**Finding the biaxial strain in its plane at which CdI2 (single layer) reaches a target band gap**

We search for the biaxial strain in its plane at which the band gap of CdI2 (single layer) equals 3.496 eV within 0.010 eV, using HSE06 in VASP. The crystal structures had been relaxed with PBEsol before these calculations. Runs can only be done at -0.8, 0, +0.8 and +1.6 %. Nothing in between is available.

Starting at −0.8 %, the calculation returns 3.468 eV.

Run 1 was at an end of the available range. The value was too low. The search continues on the one remaining side. Setting 0 % gives 3.516 eV. Between the neighbouring settings −0.8 % and 0 % the result passes 3.496 eV, yet neither lands within the tolerance. 0 % is nearer, at 3.516 eV. By straight-line interpolation, the target would be reached at about −0.33 %.